# The mean nearest-neighbour distance of VAlFe2 (Heusler) as a function of strain along [001] under uniaxial stress

For VAlFe2 (Heusler), we seek the strain along [001] under uniaxial stress giving a mean nearest-neighbour distance of 2.443 Å, with a tolerance of 0.001 Å, from r2SCAN calculations carried out in the unnamed code. Calculations are available only at -4.5, -3, -1.5 and 0 %.

Starting at 0 %, we obtain 2.450 Å. It is known that stretching a crystal usually moves its atoms apart. As the result was too high, the search moved to -1.5 % and obtained 2.443 Å. The target of 2.443 Å is thus met within the tolerance, and the search stops here.